Which of 10 crystals that contain aluminium has a Fermi velocity of 7.887 ×10⁵ m/s, within 0.300 ×10⁵ m/s? The Fermi velocity is calculated with RPBE in VASP 6.6.1, one candidate at a time.

From earlier calculations we know the mean nearest-neighbour distance of each candidate. These values are collected below.

\begin{tabular}{lr}
\hline
candidate & mean nearest-neighbour distance (Å) \\
\hline
AlCu2Mo (F-43m) & 2.643 \\
AlNiCu2 (F-43m) & 2.531 \\
AlAg (Pmmn) & 2.738 \\
AlGaSbN (P-6m2) & 2.411 \\
AlPd (CsCl type) & 2.682 \\
Al2Ni (P-3m1) & 2.498 \\
AlGaCo2 (P4/mmm) & 2.501 \\
TiAlW (P-6m2) & 2.661 \\
AlMo (Cmmm) & 2.715 \\
TiAl2 (I4/mmm) & 2.827 \\
\hline
\end{tabular}

The choice is guided by earlier results for crystals that contain aluminium, in which a larger mean nearest-neighbour distance mostly comes with a higher Fermi velocity. For the first candidate, AlPd, the calculation gives 10.389 ×10⁵ m/s. Too high. A smaller mean nearest-neighbour distance should help, so the next candidate is AlNiCu2, with a mean nearest-neighbour distance of 2.531 Å. It gives 7.866 ×10⁵ m/s. This is the crystal we were looking for, so the search ends here.